Tuning the electron affinity of PbF2 (Pnma) by thickness of a film with (001) faces

For PbF2 (Pnma), the question was at which thickness of a film with (001) faces its electron affinity would equal 2.050 eV, to within 0.010 eV. Runs with PBEsol in GPAW were made to answer it. Runs could be performed only at 3.8, 7.6, 11.5 and 15.3 Å.

The search began at 11.5 Å, which gave 2.090 eV.
The value was too high. Since one run alone did not show which way to go, a second run followed at 15.3 Å, giving 2.053 eV.
This met the target within the tolerance, which concluded the search.